This search varies the pressure for Al4GaBN6 (Cm). The target is a lattice parameter c of 7.1417 Å, give or take 0.0050 Å. The calculations use PET-OMat-S in UPET. The runs are limited to 0, 3, 6 and 9 GPa.

At 0 GPa, the first run yields 7.2063 Å.

The current value is too high. The next setting follows from physics, because pressure usually shortens the lattice parameters. We choose 3 GPa. It yields 7.1743 Å.

A linear estimate from the last two runs points to about 6.1 GPa. We run at 6 GPa, the closest setting available. The result is 7.1441 Å.

This falls within the tolerance of the target value, 7.1417 Å. The search ends after three runs.